Which strain along [0001] under uniaxial stress gives Te (P3_121) a band gap of 0.816 eV, within 0.009 eV, is the question here, and calculations with mBJ in VASP 6.6.1 settle it. Before these calculations, the crystal structures had been relaxed with HSE06. Only the settings -1, -0.5, 0, +0.5 and +1 % enter the calculations, so the answer must come from among them.

Starting at −0.5 %, we find 0.768 eV. The first value is too low, but the way up is not yet clear. A run at +0.5 % gives 0.676 eV.

The two most recent runs define a straight line that meets the target at about −1.02 %. The run at −1 %, the nearest available setting, gives 0.817 eV. The value now falls within the tolerance, which ends the search after three runs.

All of these runs appear in the following table, in the order in which they were carried out.

| strain (%) | band gap (eV) |
|---|---|
| −0.5 | 0.768 |
| 0.5 | 0.676 |
| −1 | 0.817 |